Selection by minimum direct gap within a set of crystals that contain selenium

Using LDA in GPAW 26.7.0, we calculated the minimum direct gap for one candidate at a time in order to find which of 11 crystals that contain selenium reaches 1.16 eV within 0.04 eV. The geometries were taken from earlier relaxations performed with PBE.

The following table gives the known mean atomic mass of each candidate.

<table>
<tr><th>candidate</th><th>mean atomic mass (u)</th></tr>
<tr><td>Al2Cu2TeSe3 (C2)</td><td>68.20</td></tr>
<tr><td>Na3BiSe3 (P2_13)</td><td>73.55</td></tr>
<tr><td>Zn2TeSe (P3m1)</td><td>84.33</td></tr>
<tr><td>Ge4Te2SeS (C2/m)</td><td>82.09</td></tr>
<tr><td>Zn3Se2S (P3m1)</td><td>64.36</td></tr>
<tr><td>ZnCd3Te2Se2 (Cmm2)</td><td>101.97</td></tr>
<tr><td>Li4PbSe2I2 (P4/mmm)</td><td>71.86</td></tr>
<tr><td>SnPbTeSe (R3m)</td><td>133.12</td></tr>
<tr><td>Mg3TeSeS (P3m1)</td><td>51.92</td></tr>
<tr><td>Pb3Se2S (Immm)</td><td>135.27</td></tr>
<tr><td>Cd2PbSe2S (I-4m2)</td><td>103.67</td></tr>
</table>

The selection relied on a trend seen in earlier results for crystals that contain selenium, in which a higher mean atomic mass usually accompanies a smaller minimum direct gap.

For the first candidate, Mg3TeSeS, the calculation gave 1.22 eV. Since the value was too high, Al2Cu2TeSe3 was calculated next, its mean atomic mass of 68.20 u being higher. The result was 0.67 eV. Since the value was too low, Zn3Se2S was calculated next, its mean atomic mass of 64.36 u being lower. The result was 1.05 eV. The search was therefore concluded without a match. The results, taken together with the guiding rule, place the mean atomic mass of the sought crystal between 51.92 u and 64.36 u, whereas no remaining candidate lies in that interval. Of the crystals examined, Mg3TeSeS came nearest, with 1.22 eV.